Calculations with PET-OMat-S in UPET are used to search 14 crystals of four elements for one with a Young's modulus of 90.2 GPa, within 10.0 GPa. Only one candidate is calculated at a time. The table below lists the mean nearest-neighbour distance of the candidates, taken from earlier calculations.

| candidate | structure | mean nearest-neighbour distance (Å) |
|---|---|---|
| Hf3V2CN4 | R3m | 2.1826 |
| Al2GaAsN2 | Imm2 | 2.0261 |
| MgCd2Se2S | Cmc2_1 | 2.5511 |
| Rb2Ge2I3Cl3 | Pmmm | 2.9677 |
| Ga4SbAsP2 | Cm | 2.4337 |
| InB2Sb2As | Imm2 | 2.2620 |
| AlBAsN | P3m1 | 1.8104 |
| LaFeBiO | P4/nmm | 2.5336 |
| NaFeP2S7 | C2 | 2.1616 |
| GaIn7Sb7As | R3m | 2.8019 |
| Mg2CrMoN4 | P-3m1 | 2.0869 |
| MgCdHg3Te5 | Imm2 | 2.8611 |
| Al6CuPt3Rh2 | Cmmm | 2.6378 |
| Zr6HfVN8 | P2/m | 2.2469 |

The selection is guided by earlier results for crystals of four elements, in which a larger mean nearest-neighbour distance mostly accompanies a lower Young's modulus.

The first candidate is MgCd2Se2S, and its Young's modulus is found to be 43.1 GPa.

As the result is too low, Ga4SbAsP2 is taken next, its mean nearest-neighbour distance of 2.4337 Å being smaller. The calculation gives 96.4 GPa.

The search is concluded here, as this crystal gives the required value.